Target: a maximum zone-centre phonon frequency without LO shift of 641 cm⁻¹ for TiAlMoC (P-3m1), within 2 cm⁻¹. To get there, the biaxial strain in the (0001) plane is changed and each run is calculated in UPET with PET-OMat-S. We can set up runs at 0, +1, +2 and +3 % and at no other setting.

Beginning with +2 %, the value comes out at 625 cm⁻¹. The value is below the target. To learn the direction, +3 % is tried next and gives 608 cm⁻¹.

The last two runs, joined by a straight line, put the target near +1.1 %. Next is +1 %, the nearest available, with 642 cm⁻¹. That is within the tolerance of the target, so the search stops here.